# Finding the biaxial strain in the (001) plane that gives Mg2ZnCdTe4 (Cm) a chosen density

At which biaxial strain in the (001) plane does the density of Mg2ZnCdTe4 (Cm) reach 4.621 g/cm³, within 0.010 g/cm³? Calculations with r2SCAN in GPAW answer this. Runs are possible only at -1.5, 0, +1.5 and +3 %.

The search begins at 0 %, which gives 4.680 g/cm³. So far the value is too high. It is known that stretching a crystal usually lowers its density. This points to +3 % as the next setting. The result is 4.557 g/cm³. Joined by a straight line, the last two runs reach the target at about +1.4 %. So the next run is at +1.5 %, the nearest setting available. It gives 4.615 g/cm³. This is within the tolerance of the target. The search ends with three runs in total.